Matching a required minimum direct gap within crystals that contain silicon

The aim is to find which of 13 crystals that contain silicon has a minimum direct gap of 2.29 eV, to within 0.20 eV. The minimum direct gap is calculated for one candidate at a time with PBEsol in GPAW. Previously calculated values of the formation energy are as follows for each candidate.

```
candidate,formation energy (eV/atom)
CdSiAs2 (I-42d),-0.0966
SiSn3O8 (Cmmm),-1.9388
CdSiO3 (C2/m),-1.9081
ZrSi2O6 (C222),-2.9092
TiSi3O8 (Fmm2),-2.8050
NaScSi2O6 (C2/c),-2.9297
HfTiSiSnO8 (Pmmm),-2.6069
Si3Sn2 (C2/m),0.1009
Si2GeSnO8 (C2),-2.1155
GeSiC2 (P6_3mc),0.0752
ZnCdSi2Se6 (R3),-0.3679
Tl2SiSe3 (P-1),-0.4148
SiPb6O8 (P6_3mc),-1.4605
```

Candidates are picked using a trend seen in earlier results for crystals that contain silicon, where a higher formation energy mostly goes with a smaller minimum direct gap.

First, TiSi3O8 is calculated: 4.35 eV. Too high, so SiPb6O8 is chosen next for its higher formation energy of -1.4605 eV/atom. Its result is 2.26 eV. That matches the target of 2.29 eV, and the search stops after two runs.